The density of states near the Fermi level of crystals of space group P3m1 that contain nitrogen: a search for a target value

Which crystal should we pick? The candidates are 12 crystals of space group P3m1 that contain nitrogen. The goal is a density of states near the Fermi level of 0.300 states/eV per atom, within 0.020 states/eV per atom. We compute the density of states near the Fermi level of each candidate separately, with vdW-DF-cx in SIESTA 5.4.2.

The table below lists the mean atomic mass of each candidate. These values are already known.

```
candidate  mean atomic mass (u)
AlGaSbN                   58.12
Zr2HfCN2                  66.83
TaWN                     126.27
Al3SbN2                   38.45
Al3PN2                    23.32
HfTi2MoN4                 53.28
HfV2CN2                   53.40
HfMo2CN2                  68.40
HfTi2CN2                  52.37
AlGaAsN                   46.41
TiMo3CN3                  48.72
ZrMoCN                    53.30
```

We can use a trend seen in crystals of space group P3m1 that contain nitrogen. Those with a higher mean atomic mass mostly have a higher density of states near the Fermi level.

Our first calculation is for AlGaAsN. It gives 0.136 states/eV per atom. To bring the value up, the next candidate has a higher mean atomic mass: Zr2HfCN2 (66.83 u). The result is 0.286 states/eV per atom. This crystal is the one we were looking for.